# Among crystals that contain hafnium: which crystal has the volume per atom we need

We look for a volume per atom of 10.2 Å³, within 0.5 Å³, among 16 crystals that contain hafnium. The volume per atom is calculated with PBEsol in VASP 6.6.1, one candidate at a time. The mean atomic mass is already known for every candidate. Here it is:

| candidate | structure | mean atomic mass (u) |
|---|---|---|
| ZrHf2C2N | P2/m | 81.04 |
| HfTi2WO8 | C222 | 48.84 |
| Hf2TiVO8 | Cmm2 | 48.65 |
| HfSi2GeO8 | C222 | 36.27 |
| YHf2 | R-3m | 148.63 |
| ZrHfN2 | R3m | 74.43 |
| Hf2GeSnO8 | I-4m2 | 56.36 |
| ZrHf | CsCl type | 134.86 |
| HfP2 | P6/mmm | 80.15 |
| La2HfPbO6 | P4/mmm | 75.95 |
| Hf2NbMoO8 | C222 | 56.15 |
| CaHfAu2Sn4 | P4/mmm | 135.92 |
| ZrHfW2O8 | P2/m | 63.78 |
| HfTiNO | R3m | 64.09 |
| ZrHfGeSnO8 | I-4 | 49.09 |
| NaScHf2O6 | Pmm2 | 52.09 |

Among crystals that contain hafnium, a higher mean atomic mass mostly goes with a larger volume per atom, according to earlier results. That helps us pick the next candidate.

First candidate: Hf2TiVO8. Its volume per atom is 11.2 Å³. The result is too high. We move to a lower mean atomic mass and take HfSi2GeO8 (36.27 u). It gives 10.4 Å³. It meets the target within the tolerance. We have found our crystal.